## A target electron affinity among films that contain oxygen

The task is to find which of 16 films that contain oxygen has an electron affinity of 6.09 eV, give or take 0.20 eV. Each candidate is calculated in turn with PBEsol, using VASP. Previous calculations have established the band gap of every candidate. These values are collected in the following table.

```
candidate,crystal structure,film,band gap (eV)
La2MgTiO6(010),P2_1/c,5.6 Å,3.325
TiO2(001),rutile,7.4 Å,1.540
SiGeO4(010),Pc,15.3 Å,1.635
SiO2(0001),P3_221,9.1 Å,3.682
Li2GeO3(100),Cmc2_1,4.8 Å,3.702
ScAlMgO4(11-20),R3m,4.9 Å,3.393
NiWO4(001),P2/c,7.3 Å,0.270
Sc2BiSeBrO3(101),–,"7 Å, Se at the surface",2.584
Ba3In2O6(101),I4/mmm,12.4 Å,1.028
YZnPO(11-20),R-3m,9.6 Å,1.189
Ti2GeSnO8(001),Immm,9.8 Å,1.356
AlGaCu2O4(001),Pnnm,5.8 Å,1.151
LaCO(010),C2/m,5.9 Å,2.644
AgReO4(001),I4_1/a,11.3 Å,1.758
ZrSiO4(001),I4_1/a,7.8 Å,4.179
BaPbO3(100),I4/mcm,9.0 Å,0.421
```

In earlier results for films that contain oxygen, the band gap and the electron affinity have mostly moved in opposite directions, so that a larger band gap meant a smaller electron affinity. The search follows this trend.

1. For TiO2(001), tried first, the electron affinity is 4.16 eV.
2. The last result lies below the target, which calls for a smaller band gap. The candidate NiWO4(001), at 0.270 eV, yields 6.04 eV.

That result lies within the tolerance, which makes this crystal the one being sought. The search ends after two runs.